The question is which of 10 crystals of space group C2 has a minimum direct gap of 4.344 eV, within 0.100 eV. The minimum direct gap is calculated one candidate at a time with r2SCAN in VASP. The atomic positions and cell shapes were taken from a prior PBEsol relaxation. Each candidate's mean atomic mass is already known. The table below shows these values.

| candidate | mean atomic mass (u) |
|---|---|
| Zr2SnO6 | 44.13 |
| TaNbAl2S8 | 48.69 |
| WGe3O8 | 44.14 |
| ZnAl2Te2Se2 | 76.07 |
| ZrSiO4 | 30.55 |
| In2Au2S3O3 | 76.78 |
| Li4YTaO6 | 32.80 |
| Nb2Pb3O8 | 71.95 |
| Te2Se | 111.39 |
| Li2TaNbO6 | 38.37 |

Earlier results indicate a rule for crystals of space group C2. Those with a higher mean atomic mass mostly show a smaller minimum direct gap. The search relies on this rule.

The first candidate is ZnAl2Te2Se2. Its minimum direct gap comes out as 1.942 eV.

The target is higher than this result. A candidate with a lower mean atomic mass is therefore chosen. Li2TaNbO6, at 38.37 u, gives 4.299 eV.

This crystal fulfils the target of 4.344 eV. The search is complete.